### Search over biaxial strain in the (11-20) plane for a chosen density in PtSb (NiAs type)

Runs with PBE in CP2K are used to find the biaxial strain in the (11-20) plane at which PtSb (NiAs type) has a density of 11.98 g/cm³, to within 0.02 g/cm³. Calculations are available only at the following settings: -2, -1, 0, +1 and +2 %.

The search begins at −2 %, which gives 12.28 g/cm³. The next run uses −1 % and gives 12.17 g/cm³. This choice follows from the value so far being too high, since stretching a crystal usually lowers its density. A straight line through the last two runs reaches the target at about +0.7 %. The nearest available setting is +1 %, which gives 11.97 g/cm³. That is close enough to 11.98 g/cm³, and no further runs are made. In total three runs were needed.